What we want is the biaxial strain in the (110) plane at which SiGe2 (I-4m2) has an in-plane stress of 1.4 GPa, give or take 0.3 GPa. To find it, we run r2SCAN calculations in VASP. Before guessing, remember that the setting can only be -2, -1, +1 and +2 %, because those are the runs we are able to do.

Starting with -2 %, the result is -3.4 GPa. Here is the reasoning. The value is too low, and more stretching needs more tensile stress. Following that, we pick -1 % and get -1.7 GPa. If the change were linear, the target would be at about +0.8 %. Nearest to that is +1 %, and the run there gives 1.5 GPa. Close enough to 1.4 GPa, and the search ends after three runs.